## Screening crystals that contain aluminium for a target band gap

Among 8 crystals that contain aluminium, which one has a band gap of 5.9 eV, to within 0.1 eV? Candidates are calculated one after the other with revPBE in FLEUR. The crystal structures used in these calculations had previously been relaxed with PBE. The following table lists the candidates and their known mean atomic mass.

```
candidate,structure,mean atomic mass (u)
ScAl3In2N6,P3m1,36.63
Al5GaSb6,P3m1,77.93
AlMo,Cmmm,61.47
Al2O3,R-3c,20.39
GaAlSb2,R3m,85.06
AlCu,WC type,45.26
AlGaAsN,P3m1,46.41
GaAlP2,R3m,39.66
```

Previous calculations on crystals that contain aluminium show a tendency for the band gap to be smaller when the mean atomic mass is higher. This tendency informs the choice of the next candidate.

The first candidate is AlGaAsN, whose band gap comes out as 0.0 eV.

The value lies below the target. The search therefore moves to Al2O3, whose mean atomic mass of 20.39 u is lower, and obtains 5.9 eV.

The value agrees with the target of 5.9 eV within the tolerance, so this crystal is the one being looked for.